I want to find which of the 8 crystals that contain aluminium reaches a formation energy of -2.01 eV/atom, within 0.08 eV/atom. To answer this I calculate one candidate at a time with PBE in GPAW. Earlier calculations give the volume per atom for each candidate, as follows.

| candidate | volume per atom (Å³) |
|---|---|
| BaLaAl8 (Cmmm) | 22.530 |
| Al3Ag (P4/mmm) | 16.786 |
| TiAlNi2 (Heusler) | 12.821 |
| AlCuIr (Fmmm) | 14.202 |
| Al2GaP3 (Cc) | 21.057 |
| AlIn3SbP3 (Amm2) | 27.079 |
| Al2Cu (P4/mmm) | 16.422 |
| Al2TeO6 (P4_2/mnm) | 9.955 |

I picked the candidate using earlier results for crystals that contain aluminium, where the formation energy is mostly higher when the volume per atom is larger.

First run: BaLaAl8, giving -0.29 eV/atom. Above the target, so next comes TiAlNi2, whose volume per atom is smaller at 12.821 Å³. It gives -0.62 eV/atom. Since the result is above the target, I picked a crystal with a smaller volume per atom: Al2TeO6, at 9.955 Å³. It gives -2.12 eV/atom. I am closing this search without a match after three runs. To reach -2.01 eV/atom, the results and the search rule put the required volume per atom between 9.955 Å³ and 12.821 Å³, and I have no untried candidate in that interval. The nearest result came from Al2TeO6, with -2.12 eV/atom.